### Volume per atom across crystals that contain mercury: a screening study

One candidate at a time, the volume per atom of 11 crystals that contain mercury is calculated with Stillinger-Weber in LAMMPS 22 Jul 2025 until one lies within 0.30 Å³ of 32.81 Å³.

Each candidate's mean atomic mass, known beforehand, appears in the table below.

```
candidate	mean atomic mass (u)
Zn2CdHgSe4 (P3m1)	95
Zn3CdHgTe5 (Cm)	115
ZnCd2HgS4 (P1)	77
Zn3Hg3TeSe3S2 (P31m)	102
Cd3HgS4 (P-4m2)	83
Cd3HgTe4 (P-4m2)	131
Cd4HgTe4Se (P1)	124
Cd4HgTe4S (Imm2)	119
Hg6Te5S (P-4m2)	156
Zn3HgTe4 (Amm2)	113
Zn2CdHg2Te5 (Imm2)	128
```

Among crystals that contain mercury, a higher mean atomic mass has mostly gone with a larger volume per atom in earlier results. The choice of candidates follows this trend. A first calculation, for ZnCd2HgS4, yields a volume per atom of 23.59 Å³. With the result too low, Cd3HgTe4 is chosen for its higher mean atomic mass of 131 u. It yields 33.91 Å³. According to a straight line through the last two points, a mean atomic mass of about 125 u should meet the target. The closest remaining choice, Cd4HgTe4Se at 124 u, gives 32.61 Å³. This crystal is the one the search was looking for, found after three runs.